I searched 10 crystals that contain selenium for a density of 7.786 g/cm³, allowing 0.080 g/cm³ either way, calculating one candidate at a time with rev-vdW-DF2 in CP2K.

The table below gives the known mean atomic mass of every candidate.

| candidate | structure | mean atomic mass (u) |
|---|---|---|
| GePbSe2 | R3m | 109.4 |
| PdWSeS3 | P3m1 | 77.6 |
| WTeSe | P-3m1 | 130.1 |
| PtSnSe3S | P3m1 | 97.1 |
| MoSnSe2S2 | P3m1 | 72.8 |
| Cd3Pb3Se4S2 | P4mm | 111.6 |
| Mo4Te5SeS2 | P3m1 | 97.1 |
| MoSeS | P-6m2 | 69.0 |
| MoSeS | P3m1 | 69.0 |
| Zn2CdHgTe2Se2 | Pmm2 | 107.1 |

For crystals that contain selenium, the earlier data suggest a pattern: the mean atomic mass and the density mostly rise together. So when I needed a higher density, I looked at candidates with a higher mean atomic mass. First I calculated Mo4Te5SeS2 and got 6.802 g/cm³. Since the result was too low, the next candidate needed a higher mean atomic mass. I chose WTeSe, with 130.1 u, and got 9.136 g/cm³. A straight line through the last two results puts the target at a mean atomic mass of about 111.0 u. Of the candidates left, Cd3Pb3Se4S2 comes nearest with 111.6 u, and it gave 7.077 g/cm³. After three runs, I stopped the search without a match. Judging from the results so far and the rule that guided the search, the wanted crystal should have a mean atomic mass between 111.6 u and 130.1 u, but none of the untried candidates lies in that range. The closest result was that of Cd3Pb3Se4S2, at 7.077 g/cm³.